Which of 12 silver-doped crystals has a change in volume per atom of 1.3 %, within 0.2 %? The change in volume per atom is calculated with PBE in Quantum ESPRESSO, one candidate at a time. Known values of the distance to the site's neighbours, from earlier calculations, are listed for each candidate below.

```
candidate   crystal structure                                                                 defect  mean distance to neighbours (Å)
Na2Pt                    Cmcm  Ag-doped, +1.5% biaxial strain in the (10-10) plane, cell of 24 atoms                           3.2455
Rb2Mg2BiSb               P4mm                                             Ag-doped, cell of 24 atoms                           3.0162
CaMgF4                   Cmmm                                             Ag-doped, cell of 24 atoms                           2.2986
PdPb2                  I4/mcm                                             Ag-doped, cell of 24 atoms                           3.0665
NaAu2             cubic Laves                                             Ag-doped, cell of 24 atoms                           2.8028
SiGe3O8                  Cmmm                                             Ag-doped, cell of 48 atoms                           2.0359
Zr2Au                  I4/mmm                                             Ag-doped, cell of 27 atoms                           3.0901
TiNbRu2               Heusler                                             Ag-doped, cell of 32 atoms                           2.7664
Sr2TiSnO6                I4/m                                             Ag-doped, cell of 40 atoms                           2.8856
CoNi2S4              I4_1/amd                                             Ag-doped, cell of 28 atoms                           2.4145
Au                        fcc                                             Ag-doped, cell of 27 atoms                           2.9303
SiO2                    I-42d                                             Ag-doped, cell of 24 atoms                           2.0343
```

Among silver-doped crystals, a larger distance to the site's neighbours mostly goes with a smaller change in volume per atom, according to earlier results. The search uses this as a guide. The first candidate is Ag-doped CoNi2S4. Its change in volume per atom comes out as 4.2 %. That is too high, so the next candidate has a larger distance to the site's neighbours: Ag-doped PdPb2, with 3.0665 Å. It gives 1.3 %. The result meets the target value 1.3 %. This crystal is the one sought, found after two runs.